Which of 11 films that contain selenium has a work function of 5.08 eV, within 0.03 eV? We calculated the work function one candidate at a time with PBEsol in VASP. The mean nearest-neighbour distance of every candidate is available from earlier calculations and is collected here.

\begin{tabular}{lrrr}
\hline
candidate & crystal structure & film & mean nearest-neighbour distance (Å) \\
\hline
Ta4InTe4Se4(001) & F-43m & 5.5 Å & 2.61 \\
CoPtSeO(11-20) & R3m & 4.6 Å & 1.99 \\
Bi3Se2S(11-20) & P-3m1 & 4.5 Å & 2.63 \\
Pb5TeSe2S2(11-20) & R-3m & 6.5 Å & 2.83 \\
NiSe(10-10) & NiAs type & 15.8 Å & 2.44 \\
TeSe(110) & P4/mmm & 11.6 Å & 2.87 \\
Ru2SnSeS2(010) & Pc & 6.0 Å & 2.31 \\
Pt3TeSe4S(010) & Cm & 5.7 Å & 2.42 \\
KNi2Se2(100) & I4/mmm & 3.9 Å & 2.44 \\
Pb2TeSe(11-20) & R-3m & 6.8 Å & 3.03 \\
InSe(010) & Pnnm & 22.1 Å & 2.68 \\
\hline
\end{tabular}

For films that contain selenium, earlier results show a smaller work function mostly where the mean nearest-neighbour distance is larger, so this trend guides the search.

We started with Pb5TeSe2S2(11-20), which gives 4.31 eV. Since the result is too low, we chose Ru2SnSeS2(010), whose mean nearest-neighbour distance is smaller at 2.31 Å, and obtained 4.55 eV. Too low, so a smaller mean nearest-neighbour distance was needed next. CoPtSeO(11-20), with a mean nearest-neighbour distance of 1.99 Å, yields 5.05 eV. With this the target of 5.08 eV is met within the tolerance, and this crystal is the answer.